To find the biaxial strain in the (001) plane for which the mean nearest-neighbour distance of CuRh2Sn (Heusler) is 2.7048 Å (within 0.0010 Å), I ran a series of PBE calculations in GPAW. Only 0, +1.2, +2.4 and +3.6 % can be used as settings.

I started at 0 %, which gives 2.6967 Å.

The value so far is too low. Since stretching a crystal usually moves its atoms apart, I moved to +2.4 %, which gave 2.7140 Å.

Drawing a straight line through the two most recent results puts the target at roughly +1.1 %. The nearest setting I can use is +1.2 %. It gives 2.7043 Å.

The value is within the tolerance, so the search was complete after three runs.